Finding the pressure for a target band gap in Se2C (Pa-3)

At which pressure does the band gap of Se2C (Pa-3) come to 4.018 eV, within 0.040 eV? This is answered with calculations in VASP 6.6.1, using evGW0@PBEsol. All structures had already been relaxed with r2SCAN+rVV10. This is a different method from the one used for the values. The only settings that can be computed are 0, 0.5, 1, 1.5 and 2 GPa.

The search starts at 0 GPa. The result is 4.504 eV. With the starting setting at the edge of what is available and its result above the target, the search can only proceed in one direction. It moves to 0.5 GPa, where the calculation returns 4.232 eV. A linear estimate from the last two runs puts the target near 0.89 GPa. The closest setting that can be used is 1 GPa. The run there gives 4.026 eV. This is within the tolerance of the target. The search stops here.

Here is the complete list of runs described above. They appear in the order in which they were carried out.

<table>
<tr><th>pressure (GPa)</th><th>band gap (eV)</th></tr>
<tr><td>0</td><td>4.504</td></tr>
<tr><td>0.5</td><td>4.232</td></tr>
<tr><td>1</td><td>4.026</td></tr>
</table>